Using GPAW at the rSCAN level, we search for the pressure that brings the mean nearest-neighbour distance of LiZnP (half-Heusler) to 2.47 Å within 0.01 Å. We considered exclusively the values 0, 3, 6, 9 and 12 GPa.

Initially, at 9 GPa, the value is 2.39 Å. At this stage the result is too low. It is known that pressure usually brings the atoms closer together. The search therefore moves to 3 GPa, which yields 2.44 Å. From a straight line through the two latest results, the target lies near −0.6 GPa. We use 0 GPa, the closest setting, and obtain 2.47 Å. Since this matches the target of 2.47 Å within the tolerance, no further runs are needed.